This part looks for the biaxial strain in the (001) plane that gives Ga2InAs3 (I-4m2) a minimum direct gap of 0.83 eV, within 0.01 eV. All runs use LAK in VASP. All calculations start from structures relaxed with PBEsol. The settings we can compute are limited to -1.6, -0.8, 0, +0.8 and +1.6 %.

The starting point is 0 %, with a result of 0.97 eV. That is too high, and one run does not tell us which way to go, so we try a second run at +0.8 %. It gives 0.93 eV. The last step helped but did not go far enough, so we move on to +1.6 %. The result there is 0.83 eV. That falls within the tolerance, which finishes the search after three runs.